A search among crystals of space group Pnma for a given minimum direct gap

A search was undertaken among 10 crystals of space group Pnma for a minimum direct gap of 6.8 eV, within 0.2 eV. Candidates are treated individually, with HSE06@PBE in GPAW 26.7.0. The structures used here were relaxed beforehand with r2SCAN.

The table below gives the known mean atomic mass for every candidate.

| candidate | mean atomic mass (u) |
|---|---|
| CsGeI3 | 117.25 |
| CsSrBr3 | 92.05 |
| YAlO3 | 32.78 |
| CaF2 | 26.02 |
| ZrO2 | 41.07 |
| KPbBr3 | 97.20 |
| CsPbBr3 | 115.96 |
| HfO2 | 70.16 |
| RbPbBr3 | 106.48 |
| Sr2Sn | 97.98 |

Among crystals of space group Pnma, earlier results indicate that a higher mean atomic mass mostly goes with a smaller minimum direct gap. The selection of candidates is guided accordingly.

The first candidate is HfO2, whose minimum direct gap comes out as 5.2 eV.

Since the value falls short of the target, the next candidate was chosen with a lower mean atomic mass. This is ZrO2, at 41.07 u, and the result was 6.2 eV.

The last two results, taken on a straight line, point to a mean atomic mass of approximately 23.62 u. This is best matched among the remaining crystals by CaF2, with 26.02 u. The result was 10.0 eV.

Joining the last two results by a straight line gives a mean atomic mass of about 38.69 u for the target. Among those left, YAlO3 (32.78 u) is nearest, and its result was 7.6 eV.

After four runs, the search is closed without a suitable crystal. The results obtained, read together with the guiding rule, place the required mean atomic mass between 32.78 u and 41.07 u. No untried candidate lies within these bounds. The nearest value recorded was 6.2 eV, for ZrO2.